Which share of In replaced by Sb brings the volume per atom of InAu3 (Pmmn) to 19.43 Å³ within 0.07 Å³? Runs with PET-OMat-S in UPET answer this. We can only run the calculations at 0, 25, 50 and 100 %.

Starting at 100 % yields 20.26 Å³. After a first run at the end of the range that came out too high, only one direction is left. 25 % gives 19.15 Å³. A straight line through the last two runs reaches the target near 44 %. The closest available setting is 50 %, which gives 19.41 Å³. At 50 %, the value is 19.41 Å³, close enough to 19.43 Å³. Total: three runs.